For Mg3ZnO4 (Pm-3m), we search for the biaxial strain in the (001) plane that brings the density to 4.627 g/cm³, allowing a deviation of 0.008 g/cm³. All runs use rigid-ion Morse in LAMMPS 22 Jul 2025. Only the following settings are available for runs: -3, -2, -1 and 0 %.

A first calculation at -1 % yields 4.519 g/cm³.

At this stage the value is too low. Physics helps with the next step: stretching a crystal usually lowers its density. We therefore choose -3 %, which gives 4.629 g/cm³.

This result is close enough to the target of 4.627 g/cm³, and we stop here after two runs.